**Finding a target surface energy among films that contain magnesium**

This search looks for a crystal with a surface energy of 0.733 J/m², within 0.040 J/m², among 13 films that contain magnesium. Each candidate in turn gets an LDA calculation in VASP.

From earlier calculations, the mean nearest-neighbour distance of every candidate is already known:

| candidate | crystal structure | film | mean nearest-neighbour distance (Å) |
|---|---|---|---|
| MgZn2S3(010) | Cc | 5.7 Å | 2.265 |
| LiMg2Sn(010) | Cm | 9.7 Å | 2.898 |
| MgGaInO4(11-20) | R3m | 5.0 Å | 1.927 |
| Mg4ZnO5(001) | Immm | 7.4 Å | 2.013 |
| MgZnO2(110) | P4/mmm | 12.6 Å | 2.090 |
| LuMg3(111) | Cu3Au type | 13.0 Å | 3.153 |
| MgF2(001) | rutile | 7.5 Å | 1.893 |
| MgSnO3(0001) | R-3 | 18.6 Å | 2.002 |
| MgAl2(11-20) | P-3m1 | 4.4 Å | 2.813 |
| Mg2Sn(10-10) | P-62m | 4.9 Å | 2.967 |
| MgS(10-10) | P6_3mc | 3.4 Å | 2.331 |
| MgSiAs2(110) | I-42d | 10.5 Å | 2.378 |
| MgAg(10-10) | R-3m | 6.0 Å | 2.740 |

Among films that contain magnesium, a larger mean nearest-neighbour distance mostly goes with a lower surface energy, according to earlier results. The search uses this to choose among the candidates.

First, we calculate MgZnO2(110) and obtain 1.010 J/m².

The result lies above the target. We move to a larger mean nearest-neighbour distance and take MgS(10-10) (2.331 Å), which yields 0.545 J/m².

The last two results suggest, by a linear estimate, a mean nearest-neighbour distance of about 2.234 Å, so the next candidate is MgZn2S3(010) (2.265 Å). Its result is 0.715 J/m².

This meets the target of 0.733 J/m², and the search stops after three runs.